The aim here is to find the strain along [100] under uniaxial stress at which the volume per atom of ScGaO3 (C2/m) comes to 11.778 Å³, within 0.008 Å³. Each step is a PET-OMat-S+D3(BJ) calculation run in UPET 0.3.1. Calculations are available only at -3, -2, -1 and 0 %, so the answer has to be one of these settings.

The first run, at -1 %, gives 11.892 Å³. The value so far is too high. Since stretching a crystal usually gives it more volume, the next setting to try is -3 %, which gives 11.779 Å³. This is within the tolerance, so the search ends here.